# Among crystals of space group R3 that contain nitrogen, a crystal with the wanted band gap

Out of 10 crystals of space group R3 that contain nitrogen, we want the one with a band gap of 2.348 eV within 0.200 eV. The band gap comes from PBEsol calculations in GPAW 26.7.0, done candidate by candidate. The following table collects the volume per atom of the candidates from earlier calculations.

| candidate | volume per atom (Å³) |
|---|---|
| Ge3Sn3N8 | 13.03 |
| Hf3Si3N8 | 11.55 |
| Zr3Ge3N8 | 12.47 |
| Mg2Ge2N3Cl3 | 15.13 |
| Zr3Si3N8 | 11.64 |
| AlIn2N3 | 13.64 |
| Zr3Hf3C2N2 | 14.29 |
| InBN2 | 12.25 |
| ScAl5N6 | 11.05 |
| Al5BN6 | 9.67 |

Among crystals of space group R3 that contain nitrogen, a larger volume per atom mostly goes with a smaller band gap, according to earlier results. This tells us where to look first.

We start with Al5BN6, which gives 4.269 eV.

The result is above the target. We move to a larger volume per atom and pick Zr3Si3N8 (11.64 Å³), which gives 2.417 eV.

The result lies within the tolerance, so this crystal is the one we wanted.